Crystals that contain strontium: picking one by its formation energy

Out of 10 crystals that contain strontium, we look for one with a formation energy of -2.372 eV/atom, within 0.100 eV/atom, and compute the formation energy one candidate at a time with PBEsol in VASP. We know the volume per atom of every candidate from earlier calculations. The table shows them.

```
candidate           volume per atom (Å³)
K2SrCdSb2 (Pmc2_1)                  32.8
SrLiGaP2 (I-4m2)                    19.2
SrHfTaNbO8 (Cm)                     13.8
Sr2MnAlO6 (P4/mmm)                  10.8
SrLaFe2O6 (P4/mmm)                  11.0
SrCd2P2 (P-3m1)                     23.2
Sr2PdWO6 (Fm-3m)                    13.1
Sr3HfNb2O9 (P-3m1)                  13.2
SrTiNi2Sb2 (R3m)                    20.7
Sr2NbSbO6 (Pmm2)                    15.9
```

We lean on a trend from earlier results. In crystals that contain strontium, the ones with a larger volume per atom mostly show a higher formation energy, and that tells us where to look.

1. The first candidate is Sr3HfNb2O9, which gives -3.123 eV/atom.
2. That lands too low. We choose SrLiGaP2, which has a larger volume per atom of 19.2 Å³, and get -0.786 eV/atom.
3. Fitting a straight line to the last two results, we land at a volume per atom of roughly 15.1 Å³. Among those left, Sr2NbSbO6 is closest with 15.9 Å³, and it gives -2.463 eV/atom.

That matches what we want, so this crystal is our answer.